The aim is to find the biaxial strain in the (111) plane at which Mg3CdO4 (Pm-3m) has a mean nearest-neighbour distance of 2.1955 Å to within 0.0007 Å. Each run is a MACE-MPA-0+D3(BJ) calculation in MACE. The accessible settings are limited to -1.5, -1, -0.5 and 0 %.

We start at 0 % and obtain 2.2001 Å. The value so far is too high. Since stretching a crystal usually moves its atoms apart, the next run uses -0.5 %, which gives 2.1952 Å.

That matches the target of 2.1955 Å within the tolerance, and the search stops here. Interpolation between the runs puts the exact value of 2.1955 Å at about -0.469 %.